**Tuning the density of BeO (wurtzite) by pressure**

The question addressed here is what pressure gives BeO (wurtzite) a density of 3.170 g/cm³, allowing a deviation of 0.010 g/cm³. It is answered by calculations with SCAN in VASP 6.6.1. Only the following settings can be computed: 0, 5, 10 and 20 GPa.

The first run, at 0 GPa, gives 3.044 g/cm³. The result up to this point is too low. Given that pressure raises the density, the setting 10 GPa is taken next, and it gives 3.169 g/cm³. As this lies within the tolerance around the target value, 3.170 g/cm³, the search stops here after two runs.